At which biaxial strain in the (001) plane does the mean nearest-neighbour distance of HfSi2GeO8 (I-4m2) reach 1.6989 Å, to within 0.0010 Å? Calculations with MACE-MPA-0+D3(BJ) in MACE 0.3.16 can answer that. Not every setting is open to calculation. Runs can be carried out at -1.6, -0.8, 0, +0.8 and +1.6 % only.

At 0 %, the starting point, the result is 1.6961 Å.

The result so far is too low, and physics points the way: stretching a crystal usually moves its atoms apart. Moving accordingly to +0.8 % gives 1.7011 Å.

Neither 0 % nor +0.8 % lands within the tolerance, although these neighbouring settings give results on either side of 1.6989 Å. The nearer one is +0.8 %, with 1.7011 Å. Interpolating in a straight line, the target would be reached at about +0.45 %.